Screening crystals of three elements by maximum zone-centre phonon frequency without LO shift

Among 13 crystals of three elements, we look for a maximum zone-centre phonon frequency without LO shift of 760.98 cm⁻¹, with a tolerance of 20.00 cm⁻¹. The maximum zone-centre phonon frequency without LO shift is calculated with SevenNet-0 in SevenNet 0.13.0, one crystal after another.

The volume per atom of each candidate is known from previous calculations and is given in the table.

| candidate | volume per atom (Å³) |
|---|---|
| YVRu2 (P4/mmm) | 16.5 |
| AgAuPt2 (Pmm2) | 16.7 |
| CoAgO2 (R-3m) | 10.9 |
| TiAl2Ir (I-4m2) | 14.9 |
| VW3Si5 (Imm2) | 13.7 |
| TaNbC2 (Imm2) | 11.7 |
| Al2CoCu (P4/mmm) | 12.6 |
| In5Ag4Au3 (Cm) | 21.1 |
| GeSnO4 (Cmmm) | 11.1 |
| Zr10Al3As3 (P-62m) | 20.5 |
| ZrAlC2 (R-3m) | 11.5 |
| Mn2Ni3Pt3 (P4mm) | 13.1 |
| ScInO3 (P3m1) | 12.3 |

In earlier results for crystals of three elements, a larger volume per atom usually came with a lower maximum zone-centre phonon frequency without LO shift. The search makes use of this.

The search begins with TaNbC2. Its calculated maximum zone-centre phonon frequency without LO shift is 530.92 cm⁻¹. The result is below the target. Next is GeSnO4, with a smaller volume per atom of 11.1 Å³, which gives 756.72 cm⁻¹. This crystal is the one we were looking for.